The aim here is to find the pressure that gives MgGeO3 (R-3) an entropy at 298 K of 13.76 J/(K·mol of atoms) within 0.06 J/(K·mol of atoms). All calculations were done with PBEsol in VASP 6.6.1. Only 0, 4, 8 and 12 GPa can be used as settings.

Starting at 0 GPa, I obtain 14.24 J/(K·mol of atoms).

First run: an extreme setting, and the value is too high. There is nothing further out in that direction, so the search moves the other way. 4 GPa gives 13.75 J/(K·mol of atoms). That is close enough to the target of 13.76 J/(K·mol of atoms), and no further runs were needed.